Searching crystals that contain cobalt for a wanted longitudinal speed of sound

Which of these 11 crystals that contain cobalt has a longitudinal speed of sound of 5.2 km/s, within 0.1 km/s? I calculated the longitudinal speed of sound one candidate at a time with SevenNet-l3i5 in SevenNet 0.13.0. The mean atomic mass is already known for each candidate:

| candidate | structure | mean atomic mass (u) |
|---|---|---|
| CoAgSb4 | P2_1/c | 109.0 |
| CoNiO3 | R3c | 33.1 |
| CrFeCo6Si8 | R3 | 42.9 |
| Al4CoNi2Ir | Pmmm | 59.6 |
| CoNi3O6 | R3 | 33.1 |
| CoNiIrSi6 | Imm2 | 53.2 |
| Co2Ni5Pt | P4/mmm | 75.8 |
| HfCo4Mo | F-43m | 85.0 |
| ZrTiCo2O6 | R3 | 35.3 |
| CoNiSbAs | P3m1 | 78.6 |
| Li4VMnCo2P4 | I-42m | 31.3 |

Among crystals that contain cobalt, a higher mean atomic mass has mostly gone with a lower longitudinal speed of sound in earlier results, so the search uses that as a guide.

First candidate: Co2Ni5Pt. Its longitudinal speed of sound comes out at 5.8 km/s.

The result is above the target, so the next candidate should have a higher mean atomic mass. HfCo4Mo has 85.0 u and comes out at 5.5 km/s.

That's too high, so next is a crystal with a higher mean atomic mass: CoAgSb4, at 109.0 u. It gives 3.5 km/s.

Nothing found after three runs. The goal was 5.2 km/s, and the results point to a mean atomic mass somewhere between 85.0 u and 109.0 u. No candidate left to try sits in that range. The nearest value came from HfCo4Mo, with 5.5 km/s.